Which of 13 point defects in crystals that contain nitrogen has a change in volume per atom of 11.61 %, within 0.30 %? We calculate the change in volume per atom for one candidate at a time with r2SCAN in the unnamed plane-wave code. Below is the distance to the site's neighbours for each candidate. These values come from earlier calculations.

| candidate | crystal structure | defect | mean distance to neighbours (Å) |
|---|---|---|---|
| TiMo3N4 | P-6m2 | Bi-doped, cell of 32 atoms | 2.43 |
| ZnGeN2 | Pna2_1 | Si-doped, cell of 32 atoms | 2.25 |
| NbN | WC type | Ag-doped, cell of 54 atoms | 2.39 |
| TiNb2N3 | Cmcm | Hf-doped, cell of 24 atoms | 2.22 |
| CuBC4N4 | P-43m | Se-doped, cell of 40 atoms | 1.68 |
| Ta3N5 | Cmcm | 16.7% Sn | 2.17 |
| AlN | zinc blende | Mn-doped, cell of 54 atoms | 1.97 |
| GaInSbN | R3m | Co-doped, cell of 28 atoms | 1.79 |
| TaMoN | P4/nmm | 6.25% As | 2.42 |
| Zr2Ti3N5 | R-3m | Ta-doped, cell of 40 atoms | 2.20 |
| Ta2W2CN3 | P3m1 | Se-doped, cell of 32 atoms | 2.39 |
| B6PN5 | P31m | 16.7% C | 1.62 |
| WN | WC type | 12.5% Sb | 2.62 |

In earlier results for point defects in crystals that contain nitrogen, the distance to the site's neighbours and the change in volume per atom mostly rise together. A larger distance to the site's neighbours points to a larger change in volume per atom. This guides the search. The first candidate is Ta-doped Zr2Ti3N5. Its change in volume per atom comes out as -0.72 %. Too low. We pick a candidate with a larger distance to the site's neighbours, WN with 12.5% Sb (2.62 Å). The result is 11.68 %. This is the crystal the search looked for.